### Formation energy among crystals that contain phosphorus

Calculations with SevenNet-l3i5 in SevenNet 0.13.0, done one candidate at a time, are used to find which of 12 crystals that contain phosphorus has a formation energy of -0.298 eV/atom within 0.010 eV/atom. For every candidate the mean atomic mass is already available:

| candidate | structure | mean atomic mass (u) |
|---|---|---|
| GaP | wurtzite | 50.3 |
| Al8SbAs3P4 | R3m | 42.9 |
| AlInSbP | P-4m2 | 73.6 |
| AlIn5P6 | Cm | 65.6 |
| Cd2Ge2Bi2AsP | P1 | 111.7 |
| Ta2NbPSe10 | Pmm2 | 91.1 |
| GaAlP2 | Pmn2_1 | 39.7 |
| Fe2SiP | Pmc2_1 | 42.7 |
| Mo3AsP2 | R32 | 70.8 |
| GaPO4 | I-4 | 27.4 |
| Li3Bi2PS6 | P-3m1 | 55.2 |
| GaIn3As2P2 | R3m | 78.2 |

Earlier results for crystals that contain phosphorus show that those with a higher mean atomic mass mostly have a higher formation energy. This guides the choice among the candidates. A first calculation, for GaP, yields -0.414 eV/atom. Since the result falls short of the target, Li3Bi2PS6 follows, its mean atomic mass being higher at 55.2 u. The result is -0.583 eV/atom. Contrary to the rule of thumb, Li3Bi2PS6 lands further from the target. Other factors besides mean atomic mass play a part. Since the result falls short of the target, AlIn5P6 follows, its mean atomic mass being higher at 65.6 u. The result is -0.297 eV/atom. After three runs, AlIn5P6 is found to meet the target with a result of -0.297 eV/atom.